# Share of Zr replaced by Hf needed for ZrMn2 (P6_3/mmc) to reach a target lattice parameter a

The task was to find the share of Zr replaced by Hf at which the lattice parameter a of ZrMn2 (P6_3/mmc) reached 4.844 Å, within 0.001 Å. This was determined with PBEsol calculations in Quantum ESPRESSO 7.5. Runs were restricted to 0, 25, 50, 75 and 100 %.

A first calculation at 0 % returned 4.857 Å.

The initial setting was at one end of the range, and the result was too high. All remaining candidates lay on one side of it. The next run used 50 % and gave 4.844 Å.

That value lay within the tolerance, and the search was closed.